Searching among crystals of space group P-31m for a target longitudinal speed of sound

Which of these 10 crystals of space group P-31m has a longitudinal speed of sound of 3.91 km/s, within 0.20 km/s? To answer that, the candidates were calculated one at a time with SevenNet-0 in SevenNet 0.13.0. The mean atomic mass of every candidate was known beforehand. Here it is:

```
candidate  mean atomic mass (u)
V6CN2                      38.4
Cu5Pb2O6                   63.7
Hg2SnF6                    70.4
NiAs2O6                    33.8
ZrGe2O6                    36.9
Nb6PC5                     54.0
PbSb2O6                    60.7
NiP2O6                     24.1
Ta6CN2                    125.1
NiSb2O6                    44.2
```

The choice is guided by earlier results for crystals of space group P-31m: in those, a higher mean atomic mass mostly came with a lower longitudinal speed of sound.

The search begins with PbSb2O6. Its longitudinal speed of sound is 4.62 km/s. The result is above the target. I therefore moved to a crystal with a higher mean atomic mass, namely Hg2SnF6 (70.4 u), which gives 2.21 km/s. From a linear estimate based on the last two results, a mean atomic mass of about 63.6 u is needed. Among the remaining crystals Cu5Pb2O6, at 63.7 u, is nearest to that. It gives 3.81 km/s. That is close enough to 3.91 km/s, so the search stops with this crystal.